Tuning the mean nearest-neighbour distance of BaSrHf2O6 (Amm2) through the biaxial strain in the (001) plane

We searched for the biaxial strain in the (001) plane that gave BaSrHf2O6 (Amm2) a mean nearest-neighbour distance of 2.2622 Å, within 0.0010 Å. The calculations used SevenNet-0 in SevenNet. Runs were possible only at -1, 0, +1 and +2 %.

First we tried 0 %. That gave 2.2482 Å. So far the result was too low. It is known that stretching a crystal usually moves its atoms apart. That pointed to +1 % as the next setting. The run gave 2.2576 Å. Still short of the target, but in the right direction. We continued to +2 %, which gave 2.2627 Å. That fell within the tolerance. No further run was needed.